Which of the crystals that contain titanium has the wanted Fermi velocity

The aim is to find, among 11 crystals that contain titanium, a crystal whose Fermi velocity is 3.30 ×10⁵ m/s, to within 0.06 ×10⁵ m/s. Candidates are calculated one after the other using PW91 in SIESTA. The structures used here come from an earlier relaxation with PBEsol. Below is the mean atomic mass of each candidate, known beforehand.

```
candidate	mean atomic mass (u)
ZrTiC (R3m)	50
TiNi (P2_1/m)	53
TiSi2 (I4/mmm)	35
TiCoIr2 (P4mm)	123
TiWN2 (P-6m2)	65
TiVSi (half-Heusler)	42
TiCrSb2 (P-3m1)	86
TiCoCu2 (P4mm)	58
TiCo2Cu (P3m1)	57
Ti2RhRu (P4/mmm)	75
HfTiC (R3m)	79
```

The choice here is guided by earlier results for crystals that contain titanium, where a higher mean atomic mass has mostly come with a lower Fermi velocity. First up is TiSi2, with a result of 4.35 ×10⁵ m/s. That is too high, so the next candidate has a higher mean atomic mass: Ti2RhRu, with 75 u. It gives 3.87 ×10⁵ m/s. A straight line through the last two results puts the target at a mean atomic mass of about 123 u. Of the candidates left, TiCoIr2 comes nearest, at 123 u, and gives 2.36 ×10⁵ m/s. The last two results, joined by a straight line, suggest a mean atomic mass of about 93 u. Next is therefore TiCrSb2, at 86 u, the nearest remaining candidate, giving 2.38 ×10⁵ m/s. That is too low, so the next candidate has a lower mean atomic mass: HfTiC, with 79 u. It gives 3.25 ×10⁵ m/s. The result falls within the tolerance, so this crystal is the answer and no more candidates need checking.